**Density of Si5GeSnC5 (R3) and the biaxial strain in the (0001) plane required for a given value**

The density of Si5GeSnC5 (R3) is to be brought to 4.09 g/cm³, within 0.01 g/cm³, by adjusting the biaxial strain in the (0001) plane. Each run is a PBE calculation in GPAW. The settings open to calculation are restricted to -2, -1, 0, +1 and +2 %.

The search begins at 0 %, which gives 4.19 g/cm³. The last value was too high, and stretching a crystal usually lowers its density. Accordingly, +2 % is tried next and yields 4.04 g/cm³. Linear estimation from the last two runs suggests +1.3 %. Taking the nearest available setting, +1 %, one obtains 4.11 g/cm³. Settings +1 % and +2 %, which are neighbours, give results either side of 4.09 g/cm³, and neither lies within the tolerance, so no setting is found. The closest result is that of +1 %, namely 4.11 g/cm³. A straight-line estimate puts the target at about +1.3 %.